Finding the biaxial strain in the (0001) plane that gives Si3C (P3m1) a wanted in-plane stress

Using SevenNet-0 in SevenNet, the in-plane stress of Si3C (P3m1) is calculated at several values of the biaxial strain in the (0001) plane until it comes to 1.2 GPa, within 0.1 GPa. The calculations are limited to -1, -0.5, +0.5 and +1 %, and no other settings are possible.

We start at -1 % and obtain -1.0 GPa.

So far the result is too low. From physics we know that more stretching needs more tensile stress. Following that, the next run is at -0.5 %, which gives -0.5 GPa.

The linear estimate from the last two runs is about +1.20 %. The nearest setting that can be used is +1 %. It gives 1.2 GPa.

Since this lies within the tolerance, the setting is accepted and the search ends.